Selecting among crystals of four elements by effective electron mass

Among 10 crystals of four elements, the search looks for one with an effective electron mass of 0.54 mₑ, within 0.04 mₑ. Each candidate is calculated separately with rSCAN in GPAW 26.7.0. The crystal structures were relaxed beforehand with a different method, PBEsol. Earlier calculations provide the band gap for the candidates as follows.

| candidate | band gap (eV) |
|---|---|
| KLiTa2O6 (R3) | 5.070 |
| YGa4BN6 (P3m1) | 1.956 |
| Sr2TaGaO6 (Fm-3m) | 4.484 |
| K2CuAsCl6 (Fm-3m) | 0.611 |
| AlGaIn2S6 (P-6m2) | 0.805 |
| HfTiPb2O6 (Fm-3m) | 2.764 |
| NaLiSi4N6 (Cm) | 5.208 |
| Al2GaP2N (I-4m2) | 0.799 |
| AlGa2AsP2 (P3m1) | 1.807 |
| Ba3HfAl2O8 (Cm) | 3.231 |

Among crystals of four elements, a larger band gap mostly goes with a larger effective electron mass, according to earlier results. This guides the choice of candidates.

The first run, for YGa4BN6, yields an effective electron mass of 0.23 mₑ.

To raise the result, the search moves to a larger band gap, choosing Ba3HfAl2O8 (3.231 eV). Its result is 0.53 mₑ.

This crystal is the one that was looked for, and the search ends after two runs.